Our aim is a crystal with a band gap of 2.99 eV, within 0.09 eV, among 9 crystals that contain germanium. We calculate candidates one after the other with r2SCAN+D3(BJ) in the unnamed code. Before these calculations, r2SCAN relaxes all crystal structures.

We already know the mean atomic mass of all candidates, as the following table shows.

| candidate | structure | mean atomic mass (u) |
|---|---|---|
| HfGeO4 | Pmn2_1 | 52.5 |
| MgSc2GeO6 | P2_1/c | 28.3 |
| Ge11Sn3 | Cm | 82.5 |
| SiGe3N4O2 | P1 | 33.4 |
| GeSn3O8 | Immm | 46.4 |
| ZnGeO3 | R3c | 37.2 |
| SiGe2SnO8 | C2 | 35.0 |
| TiGeN2O | Cc | 32.9 |
| ZnGeO3 | R-3 | 37.2 |

The search relies on earlier results for crystals that contain germanium, in which a higher mean atomic mass mostly comes with a smaller band gap.

We start with HfGeO4, which gives 2.82 eV. To bring the value up, we take GeSn3O8, a crystal with a lower mean atomic mass of 46.4 u. The result is 1.78 eV. The result for GeSn3O8 moves away from the target, against the rule of thumb, so mean atomic mass does not decide everything. We continue the search. We are below the target and move to a lower mean atomic mass: TiGeN2O, at 32.9 u, yields 2.97 eV. This is the crystal in question, and the search ends after three runs.